## Search over pressure for a chosen shortest interatomic distance of Cl (Fmmm)

Target: a shortest interatomic distance of 2.34 Å for Cl (Fmmm), within 0.02 Å. Setting varied: pressure. Each run is calculated with r2SCAN+rVV10 in the unnamed code. The workflow accepts -1, 0, 3, 7, 15, 30, 50, 75 and 100 GPa as settings and no others.

The initial run is made at 0 GPa and gives 2.60 Å.

The result is too high, and because pressure usually brings the atoms closer together, the search moves to 3 GPa. This run gives 2.56 Å.

From the last two runs, a linear estimate places the target at about 19.5 GPa. At 15 GPa, the nearest setting available, the result is 2.47 Å.

Drawing a straight line through the last two results puts the target near 32.3 GPa. The next run uses 30 GPa and gives 2.40 Å.

A straight line through the last two runs reaches the target at about 42.9 GPa. The nearest available setting is 50 GPa, which gives 2.34 Å.

The search ends at 50 GPa, where the result of 2.34 Å is within the tolerance.